The aim is to find which of 13 crystals that contain phosphorus has a minimum direct gap of 1.54 eV, to within 0.06 eV. The minimum direct gap is calculated for one candidate at a time with SCAN in VASP. These calculations start from structures that had already been relaxed with PBEsol. The mean atomic mass of each candidate is already known and is listed below.

| candidate | structure | mean atomic mass (u) |
|---|---|---|
| Al3P2N | Imm2 | 26.2 |
| AlInSbP | Pmm2 | 73.6 |
| AlIn3As2P2 | Cm | 72.9 |
| LaIn2PO6 | P-3m1 | 49.6 |
| In3As2P | P3m1 | 87.5 |
| Ga5SbAs2P2 | I-4m2 | 68.2 |
| AlInAsP | P3m1 | 61.9 |
| LiZnPS4 | I-4 | 33.1 |
| B2PN | R3m | 16.7 |
| Al2In4SbP5 | Pm | 65.8 |
| AlGaAsP | Pmc2_1 | 50.7 |
| Al3GaAsP3 | R3m | 39.8 |
| AlIn3As3P | R3m | 78.4 |

Earlier results for crystals that contain phosphorus show that those with a higher mean atomic mass mostly have a smaller minimum direct gap, which guides the choice of candidate.

Starting with Al3P2N, the result is 0.66 eV.

Too low, so B2PN is chosen next for its lower mean atomic mass of 16.7 u. Its result is 1.57 eV.

That matches the target of 1.54 eV, and the search stops after two runs.